### Screening crystals of space group R-3 for a specified volume per atom

One candidate at a time, the volume per atom of 12 crystals of space group R-3 is calculated with optPBE-vdW in VASP until one comes to 44.6 Å³, within 1.0 Å³. Each candidate's mean atomic mass is available in advance, as listed here.

| candidate | mean atomic mass (u) |
|---|---|
| GeI3 | 113 |
| SiSbTe3 | 107 |
| SiI3 | 102 |
| PdSnCl6 | 55 |
| MgGeO3 | 29 |
| Sr2ScBiO6 | 53 |
| La2MnCdO6 | 54 |
| CdGeO3 | 47 |
| Ba2LaRuO6 | 61 |
| PdSnH6 | 29 |
| SnI3 | 125 |
| La2MnNiO6 | 49 |

For crystals of space group R-3, previous results link a higher mean atomic mass to a larger volume per atom in most cases, which informs the next choice.

Run 1 is PdSnCl6. Its volume per atom is 24.5 Å³. This is too low, so the next candidate has a higher mean atomic mass: SiI3, with 102 u. It gives 43.7 Å³. It matches the target of 44.6 Å³. Search complete after two runs.